Among 13 crystals of space group R3, the goal is a band gap of 3.69 eV, within 0.20 eV. Candidates are calculated individually with PBEsol using SIESTA. The formation energy values below come from earlier calculations, one for each candidate.

| candidate | formation energy (eV/atom) |
|---|---|
| Co3PdSi4 | -0.61 |
| AgAu3Sn4 | -0.07 |
| YGaIn2O6 | -2.19 |
| LuAl2GaO6 | -2.90 |
| ZnCuPb2O6 | -0.89 |
| ScAl2SbO6 | -2.71 |
| La4Y2O9 | -3.61 |
| Mg2SiSnO6 | -2.47 |
| Al3InO6 | -2.71 |
| Sc2AlN3 | -1.89 |
| InNi2SbO6 | -1.19 |
| ScFe2RuO6 | -1.84 |
| Al4Co3Ni | -0.46 |

In crystals of space group R3, the formation energy and band gap have tended to move in opposite directions in earlier results: a higher formation energy mostly means a smaller band gap. That guides the search. The first candidate is YGaIn2O6, with a band gap of 2.12 eV. The value is below the target. A crystal with a lower formation energy is needed, so I took LuAl2GaO6 (formation energy of -2.90 eV/atom), and it gives 4.01 eV. Too high, so the next choice is Al3InO6, whose formation energy is higher at -2.71 eV/atom. The result is 3.70 eV. That is within tolerance, so this crystal is the answer to the search.